At which strain along [110] under uniaxial stress does the density of Fe (bcc) reach 8.697 g/cm³, to within 0.006 g/cm³? Calculations with LDA in CP2K can answer that. Not every setting is open to calculation. Runs can be carried out at 0, +0.75, +1.5 and +2.25 % only.

The search opens at 0 %, with a result of 8.740 g/cm³. The result so far is too high, and physics points the way: stretching a crystal usually lowers its density. Moving accordingly to +1.5 % gives 8.685 g/cm³.

With the target somewhere between the runs at 0 % and +1.5 %, a calculation at +0.75 % follows and yields 8.713 g/cm³. Neither +0.75 % nor +1.5 % lands within the tolerance, although these neighbouring settings give results on either side of 8.697 g/cm³. The nearer one is +1.5 %, with 8.685 g/cm³. Interpolating in a straight line, the target would be reached at about +1.18 %.